### Tuning the volume per atom of Co3NiC2 (Pm) by biaxial strain in the (001) plane

To see at which biaxial strain in the (001) plane Co3NiC2 (Pm) attains a volume per atom of 9.21 Å³, within 0.01 Å³, we run a sequence of calculations with SevenNet-0 in SevenNet. The calculations are limited to a fixed set of settings, namely -2.4, -1.2, 0, +1.2 and +2.4 %, and no values in between are available.

We begin at 0 % and obtain 9.27 Å³. The value so far is too high. Since stretching a crystal usually gives it more volume, the next setting should lie on the side this indicates, and so we take -1.2 %, which gives 9.21 Å³. That lies within the tolerance of the target, so the search ends here.